The question is at which strain along [110] under uniaxial stress the uniaxial stress of CsClO4 (F-43m) reaches -0.049 GPa, within 0.010 GPa. Calculations with MACE-MPA-0+D3(BJ) in MACE 0.3.16 are used to answer it. The accessible settings are limited to -1, -0.5, +0.5 and +1 %, and the answer is therefore confined to these values.

The initial run at -1 % returned -0.105 GPa. Since the value so far is too low and more stretching needs more tensile stress, the search continued with -0.5 %. This run gave -0.053 GPa. The target is thus met within the tolerance, and the search concludes.